Search over biaxial strain in the (100) plane for a chosen band gap of Cs2CdPbBr6 (P4/mmm)

The band gap of Cs2CdPbBr6 (P4/mmm) was to be brought to 1.37 eV, within 0.01 eV, by choosing the biaxial strain in the (100) plane. Each run used GLLB-SC in GPAW. Before these calculations, the structures were relaxed with r2SCAN. Runs were possible only at -1.5, 0, +1.5 and +3 %.

A first calculation at 0 % returned 1.42 eV. Too high, but one point did not fix the direction. A second run at +3 % gave 1.51 eV. A straight line through the two latest runs gave about -1.7 % for the target, so the next run was at -1.5 %, the closest available. It gave 1.37 eV. The search stopped at -1.5 %, where the result of 1.37 eV met the target.